Among 12 crystals that contain zinc, we look for one with a minimum direct gap of 3.341 eV within 0.100 eV, calculating candidates one at a time with HSEsol in the unnamed code. Structural relaxation was carried out beforehand with PBEsol. Known values of mean atomic mass for the candidates are given below.

| candidate | mean atomic mass (u) |
|---|---|
| ScZnAlO4 (R3m) | 28.76 |
| ZnSnP2 (I-42d) | 61.51 |
| MgZn5O6 (P3m1) | 37.27 |
| Mg3Zn2O5 (I4/mmm) | 28.37 |
| ZnSnO2 (P3m1) | 54.02 |
| MgZnO2 (P3m1) | 30.42 |
| Mg5Zn2O7 (C2/m) | 26.02 |
| MgZnO2 (R-3m) | 30.42 |
| ZnSnO3 (R32) | 46.42 |
| BaSrZn2S2O2 (Amm2) | 56.48 |
| Zn5Se2S3 (C2) | 58.10 |
| ZnAg2O4 (I4_1/a) | 49.30 |

Earlier results for crystals that contain zinc show that those with a higher mean atomic mass mostly have a smaller minimum direct gap, which guides the choice.

The search begins with Mg3Zn2O5, with a minimum direct gap of 4.828 eV. A higher mean atomic mass should lower the result, so ZnSnO3 (46.42 u) is calculated next, giving 2.938 eV. Being too low, the result calls for a lower mean atomic mass. MgZn5O6, with 37.27 u, gives 2.666 eV. Contrary to the rule of thumb, the result moved away from the target with MgZn5O6. Factors other than the mean atomic mass play a role, and we go on. Being too low, the result calls for a lower mean atomic mass. MgZnO2 (P3m1), with 30.42 u, gives 3.410 eV. This is within tolerance: MgZnO2 (P3m1) gives 3.410 eV, found in four runs.